# Which of the crystals of three elements has the wanted maximum zone-centre phonon frequency without LO shift

A maximum zone-centre phonon frequency without LO shift of 107 cm⁻¹, to within 9 cm⁻¹, is wanted from among 9 crystals of three elements. The maximum zone-centre phonon frequency without LO shift is worked out in GPAW with LDA, one crystal at a time.

Below are the candidates and their already known mean atomic mass.

| candidate | structure | mean atomic mass (u) |
|---|---|---|
| TiPdGe | half-Heusler | 75.6 |
| TiGaAu2 | Heusler | 127.9 |
| In3Sb2P | Imm2 | 103.2 |
| SrHfN2 | R-3m | 73.5 |
| Cd2SnS3 | P-3m1 | 73.3 |
| LiAgSe | half-Heusler | 64.6 |
| TiNbSi2 | Pmmm | 49.2 |
| LiGa2Pd | Heusler | 63.2 |
| SnPbTe2 | R-3m | 145.3 |

Earlier results for crystals of three elements show that those with a higher mean atomic mass mostly have a lower maximum zone-centre phonon frequency without LO shift. This guides the choice here, though the rule is drawn from crystals of three elements only. Starting with In3Sb2P, the result is 310 cm⁻¹. That is too high, so next comes a crystal with a higher mean atomic mass: SnPbTe2, at 145.3 u. It gives 112 cm⁻¹. That result meets the target of 107 cm⁻¹, and the search stops after two runs.